# Selecting crystals of two elements by band gap

The target is a band gap of 1.0 eV, within 0.2 eV, among 12 crystals of two elements. Each candidate is calculated in turn with LDA, using GPAW. The crystal structures had been relaxed with HSE06 before these calculations.

The table lists the candidates with their known mean atomic masses.

```
candidate            mean atomic mass (u)
SiN2 (Pa-3)                            19
GeSe2 (P3_121)                         77
Sn2Te5 (C2/m)                         125
ZnS (rock salt)                        49
Li2O (antifluorite)                    10
GaN (wurtzite)                         42
ZnTe (P6_422)                          96
MnS (wurtzite)                         43
GeTe2 (P4_12_12)                      109
SiC (zinc blende)                      20
ZnTe (wurtzite)                        96
TiO2 (rutile)                          27
```

Earlier results for crystals of two elements show that those with a higher mean atomic mass mostly have a smaller band gap. This guides the choice among the candidates. The first candidate is ZnTe (P6_422), with a band gap of 0.2 eV. Since the result falls short of the target, GeSe2 follows, its mean atomic mass being lower at 77 u. The result is 1.1 eV. With this result, the crystal sought has been found, and the search stops after two runs.